## Finding the biaxial strain in the (001) plane that gives La3YO6 (Cm) a chosen density

I want to find the biaxial strain in the (001) plane at which La3YO6 (Cm) has a density of 6.09 g/cm³, within 0.02 g/cm³. For this I use PET-OMat-S in UPET 0.3.1. For this question I work with the settings -2, -1, 0, +1 and +2 % only, because those are the ones at which a run can be done.

My first calculation is at 0 %. It gives 6.28 g/cm³.

The value so far is too high. Since stretching a crystal usually lowers its density, I move to +2 %, which gives 6.09 g/cm³.

This is close enough to the target of 6.09 g/cm³, and the search ends after two runs.